# Finding a crystal with a target electronic permittivity among crystals that contain indium

Among 12 crystals that contain indium, I look for an electronic permittivity of 4.0 within 0.2. Each candidate is calculated in turn with PBEsol in VASP 6.6.1.

I start from the minimum direct gap values of the candidates, known from earlier calculations and collected in the following table.

```
candidate,minimum direct gap (eV)
Lu2InN3 (P-3m1),1.91
Ga3InCd2O8 (R-3m),1.40
Al3In2P5 (Imm2),1.53
Al2InN3 (Immm),2.49
Li2GaInO4 (P2/m),2.81
YGa2InN4 (P-42m),1.33
LiInO2 (I4_1/amd),2.56
GaInCdS4 (P222),1.49
AlInO3 (R-3c),2.10
InBN2 (I-42d),1.88
AlGa2InO6 (P-3m1),2.21
LiInS2 (I-42d),2.18
```

Among crystals that contain indium, a larger minimum direct gap has mostly gone with a lower electronic permittivity in earlier results, and I rely on this to choose among the candidates.

For the first candidate, YGa2InN4, the calculation gives 7.3.

With the result above the target, I move to LiInS2, whose minimum direct gap of 2.18 eV is larger. The calculation gives 5.1.

The last two results, joined by a straight line, place the target at a minimum direct gap of roughly 2.60 eV. I take LiInO2, whose minimum direct gap of 2.56 eV is closest, and obtain 4.4.

A linear estimate from the last two points gives a minimum direct gap of about 2.78 eV. I therefore calculate Li2GaInO4, with 2.81 eV the closest remaining, and get 4.0.

The calculation for Li2GaInO4 gives 4.0 and thus meets the target. In total, I needed four runs.